We searched 10 crystals of space group R-3m for a minimum optical phonon frequency of 130.6 cm⁻¹ (within 6.0 cm⁻¹). The minimum optical phonon frequency of each candidate was computed in turn with PBEsol in SIESTA 5.4.2. The volume per atom of each candidate is known from earlier calculations and is listed below.

| candidate | volume per atom (Å³) |
|---|---|
| TlSbS2 | 25.3 |
| Ba2PI | 38.9 |
| NbPt | 16.1 |
| SrSi2 | 24.4 |
| LiGaO2 | 9.0 |
| LiAlO2 | 8.2 |
| MgZnO2 | 9.6 |
| LiInO2 | 11.1 |
| Zn2TeSe | 20.9 |
| Pd | 14.5 |

For crystals of space group R-3m, earlier results indicate that the minimum optical phonon frequency is mostly lower where the volume per atom is larger. We rely on this when choosing candidates.

First in line is LiAlO2. Its minimum optical phonon frequency is 275.7 cm⁻¹.

Since the value is too high, the next candidate should have a larger volume per atom. We chose SrSi2, with 24.4 Å³, and found 129.4 cm⁻¹.

This meets the target of 130.6 cm⁻¹ within the tolerance, so the search ends with this crystal.